This search targets a band gap of 7.5 eV (within 0.1 eV) for MgZrF6 (Fm-3m), varying the pressure. All runs use PW91 in FLEUR MaX-R8.1. Before the calculations, the structures were relaxed using PBE. Runs can be performed at 0, 5, 10 and 20 GPa, but not at any intermediate setting.

A first run at 0 GPa gives 6.8 eV. A value that is too low at an end setting leaves only one direction open. Moving that way, we try 5 GPa next and find 7.0 eV. The last two runs suggest, on a straight line, a setting of about 17.5 GPa. We use 20 GPa and get 7.5 eV. This is within the tolerance, so the search ends here after three runs.